Which strain along [010] under uniaxial stress brings the uniaxial stress of Ge3SnSe4 (Pm) to -0.369 GPa, give or take 0.070 GPa? The calculations below, done with rev-vdW-DF2 in VASP, settle it. Settings other than -1.5, -0.75, +0.75 and +1.5 % could not be run, so only those values are covered.

Starting at +0.75 %, the result is 0.370 GPa.

Given that more stretching needs more tensile stress and that the result is too high, -1.5 % is next. That run returned -0.756 GPa.

The last two results, joined by a straight line, hit the target at roughly -0.73 %. So next is -0.75 %, giving -0.380 GPa.

With that, the target is met within tolerance and no further runs are needed.

All runs in one place, in the order they were done:

```
strain (%)  uniaxial stress (GPa)
0.75                        0.370
-1.5                       -0.756
-0.75                      -0.380
```